# Tuning the volume per atom of SnGeSiC (P3m1) by pressure

The target is a volume per atom of 18.32 Å³ for SnGeSiC (P3m1), with a tolerance of 0.10 Å³. The setting varied is pressure, and each point is calculated with PBE in CP2K. No settings other than 0, 4, 8, 12 and 16 GPa can be run.

The first run, at 12 GPa, gives 16.81 Å³. The value so far is too low. Since pressure lowers the volume per atom, the next run uses 4 GPa, which gives 18.28 Å³. This meets the target within the tolerance, which ends the search.